For Sb3O7F (Cmmm), we seek the biaxial strain in the (010) plane that yields a mean nearest-neighbour distance of 1.9953 Å to within 0.0020 Å, by means of PBE calculations in VASP 6.6.1. Runs are available exclusively at -1, 0, +1 and +2 %, and no intermediate settings were examined.

At 0 %, the first run returns 1.9840 Å.

The result to date is too low. It is established that stretching a crystal usually moves its atoms apart, so the search continues with +1 %, for which a value of 1.9941 Å is obtained. As this matches 1.9953 Å within the tolerance, the procedure is complete after two runs.